For MnZnAlCu (P4mm), we search for the pressure that brings the mean nearest-neighbour distance to 2.5740 Å, allowing a deviation of 0.0030 Å. All runs use MACE-MPA-0 in MACE 0.3.16. Only the following settings are available for runs: 0, 4, 8 and 12 GPa.

The run at 0 GPa comes first and gives 2.5996 Å. The value so far is too high. Since pressure usually brings the atoms closer together, the next setting should be 8 GPa. The run at 8 GPa gives 2.5530 Å. A straight line through the last two runs reaches the target at about 4.4 GPa. The nearest available setting is 4 GPa, which gives 2.5740 Å. The value falls within the tolerance, so no further runs are needed. In all, the search took three runs.